The aim here is to find the biaxial strain in the (0001) plane at which Li2Mn3CoO8 (R3m) has a mean nearest-neighbour distance of 1.8921 Å, give or take 0.0007 Å. Each run uses PBEsol in Quantum ESPRESSO. The available settings are limited to -1, -0.5, 0, +0.5 and +1 %.

Run one is at 0 % and comes out at 1.8850 Å. So far the result is too low, and stretching a crystal usually moves its atoms apart. That points to +0.5 %, and the run there gives 1.8883 Å.

The last two runs, joined by a straight line, suggest about +1.08 %. At +1 %, the nearest setting on offer, the result is 1.8918 Å. That falls within tolerance, which finishes the search in three runs.